Worked exercise: from a list of 10 crystals of 5 elements, identify one with a formation energy of -1.03 eV/atom, give or take 0.10 eV/atom. The calculations use MACE-MPA-0 in MACE and are done one by one. The following table lists the volume per atom of the candidates, as found in earlier calculations.

| candidate | structure | volume per atom (Å³) |
|---|---|---|
| YTaSiGeO8 | I-4m2 | 11.912 |
| CsCuH4SO5 | Cm | 13.967 |
| CaMgSnPBr3 | Pmmm | 28.410 |
| Ag2SnBiAsS6 | P312 | 22.486 |
| Sr3ZrHfRuO9 | P3m1 | 13.808 |
| AlGa3AsPN2 | Cm | 16.053 |
| Al3GaIn6B2Sb12 | P1 | 30.824 |
| BaSrZrTiO6 | Pmmm | 13.864 |
| SrScTaZnO6 | F-43m | 12.670 |
| Ni2PdPtSi2Ge2 | Pm | 14.350 |

We are guided by earlier results for crystals of 5 elements: within this group, a larger volume per atom mostly goes with a higher formation energy. The search opens with CsCuH4SO5, which gives -1.26 eV/atom. That is too low, so we turn to a crystal with a larger volume per atom: AlGa3AsPN2, whose volume per atom is 16.053 Å³. It gives -0.38 eV/atom. The straight line through the last pair of results reaches the target at a volume per atom of about 14.512 Å³. We therefore take Ni2PdPtSi2Ge2, whose volume per atom is 14.350 Å³, and find -0.46 eV/atom. The search closes without a result. Both the rule used to choose candidates and the values computed so far point to a volume per atom in the interval from 13.967 Å³ to 14.350 Å³, and no candidate left untested lies in it. Of the crystals examined, CsCuH4SO5 came closest, at -1.26 eV/atom.